**Finding the thickness of a film with (100) faces at which ZnAlNO (Pca2_1) reaches a target mean nearest-neighbour distance**

We determine at what thickness of a film with (100) faces the mean nearest-neighbour distance of ZnAlNO (Pca2_1) comes to 1.818 Å within a tolerance of 0.003 Å. The calculations are carried out with PBEsol in the unnamed plane-wave code. Runs are available at 5.5, 8.2, 11 and 13.7 Å and at no other setting.

A first calculation at 5.5 Å gives a value of 1.786 Å. The extreme setting used in the first run produced a value that was too low, which leaves only one side of the range open. The run with 11 Å follows and gives 1.832 Å.

The results at 5.5 Å and 11 Å lie on opposite sides of the target. We therefore try 8.2 Å, in between, and obtain 1.818 Å. That is close enough to the target, so the search stops at this point, having taken three runs.